**Ge2BiSb3Te8 (Cm): setting the lattice parameter a by means of pressure**

At which pressure does Ge2BiSb3Te8 (Cm) attain a lattice parameter a of 26.1304 Å, within a tolerance of 0.0400 Å? Calculations with PBE in VASP are used to answer this. Runs can be carried out at 0, 1.5, 3 and 4.5 GPa only.

The search begins at 0 GPa, where the result is 26.9585 Å. At this stage the result is too high. It is known that pressure usually shortens the lattice parameters. The search therefore moves to 3 GPa, where the calculated value is 26.2291 Å.

The direction of the last step was correct, though the target was not yet reached. A run at 4.5 GPa, further along, yields 26.0198 Å. The workflow reports no setting within the tolerance. The target of 26.1304 Å falls between the results for the adjacent settings 3 GPa and 4.5 GPa. The smaller deviation occurs at 3 GPa, which gives 26.2291 Å, and a straight-line interpolation between the two results reaches the target at about 3.7 GPa.

The table below lists each of the runs described above in the sequence in which they were carried out.

```
pressure (GPa)	a (Å)
0	26.9585
3	26.2291
4.5	26.0198
```